The question was which of these 12 crystals that contain oxygen has a refractive index at 589 nm with excitons of 1.55, give or take 0.03. I ran the candidates one by one with G0W0+BSE in VASP 6.6.1. All crystal structures come from an earlier relaxation with PBEsol.

Each candidate's mean atomic mass was already available:

```
candidate             mean atomic mass (u)
Na2BH4ClO4 (P4/nmm)                  13.36
Ca2MgO3 (Immm)                       25.41
Zr2HfTiO8 (C222)                     44.73
Li3AlGa2O6 (C2/m)                    23.60
ZnAlGaO4 (Imma)                      32.30
ZrSnPb2O6 (Pmm2)                     72.03
Na2ScH4ClO4 (P4/nmm)                 16.20
Ba2HfTiO6 (Fm-3m)                    59.70
Na2GaH4ClO4 (P4/nmm)                 18.27
Ba2ZrSnO6 (P4/mmm)                   58.06
MgZnAl2Ga2O8 (Imm2)                  29.36
Ba2ZrTiO6 (Fm-3m)                    50.97
```

The choice follows a trend seen for crystals that contain oxygen: where the mean atomic mass is higher, the refractive index at 589 nm with excitons is mostly higher too.

The first candidate was Ba2HfTiO6. Its refractive index at 589 nm with excitons came out at 2.28. The value was too high, so the next candidate needed a lower mean atomic mass. Na2GaH4ClO4 has 18.27 u. Its result was 1.60. A straight line through the last two results puts the target at a mean atomic mass of about 15.22 u. Of those left, Na2ScH4ClO4 comes nearest, at 16.20 u. It gave 1.63. With Na2ScH4ClO4 the result moved the wrong way. So mean atomic mass isn't the only factor. I continued from there. To bring the value down, a crystal with a lower mean atomic mass is taken: Na2BH4ClO4, at 13.36 u. Its result is 1.57. This one fits, so I stopped here.